### A target density of states at the Fermi level among crystals that contain zirconium

To find which of 9 crystals that contain zirconium reaches a density of states at the Fermi level of 0.587 states/eV per atom within 0.010 states/eV per atom, calculations with r2SCAN in the unnamed code are made candidate by candidate. Before these calculations, the structures were relaxed with another method, PBEsol. Listed below is the mean atomic mass of every candidate, which is known in advance.

| candidate | mean atomic mass (u) |
|---|---|
| EuZrC4 (C2/m) | 48.54 |
| CaZrC4 (P-1) | 29.89 |
| ZrTi2Co2 (I4/mmm) | 60.96 |
| CaZrSi2 (Amm2) | 46.87 |
| SrZrSi2 (Amm2) | 58.75 |
| ZrCo2Sn2 (I4/mmm) | 89.30 |
| ZrTaSi2 (R-3m) | 82.09 |
| ZrNbC2 (R-3m) | 52.04 |
| ZrCo2Si2 (I4/mmm) | 53.05 |

For crystals that contain zirconium, earlier results indicate that the density of states at the Fermi level is mostly higher where the mean atomic mass is higher. The search uses this as a guide.

The search starts with SrZrSi2, which gives 0.466 states/eV per atom. Too low a result calls for a higher mean atomic mass, and ZrTaSi2, with 82.09 u, gives 0.551 states/eV per atom. A straight line through the last two results puts the target at a mean atomic mass of about 91.98 u. Of those left, ZrCo2Sn2 comes nearest (89.30 u), and it gives 0.628 states/eV per atom. The search ends here without a suitable crystal. Its guiding rule, applied to the results obtained so far, points to a mean atomic mass between 82.09 u and 89.30 u, yet no remaining candidate lies in this interval. Closest was ZrTaSi2, with 0.551 states/eV per atom.